The question here concerns Ti4CN3 (Cmmm): for what biaxial strain in the (001) plane is its volume per atom equal to 9.19 Å³, within 0.03 Å³? I address it with PBEsol, as implemented in VASP. The available data are limited to the settings -2, -1, 0, +1 and +2 %.

The first run, at 0 %, gives 9.45 Å³. The search has so far produced a value that is too high. As stretching a crystal usually gives it more volume, the setting to try next is -1 %. Its result is 9.31 Å³.

From the last two runs, a linear estimate puts the target at roughly -1.9 %. At -2 %, the nearest available setting, the result is 9.19 Å³. The result falls within the tolerance, and three runs were enough to reach it.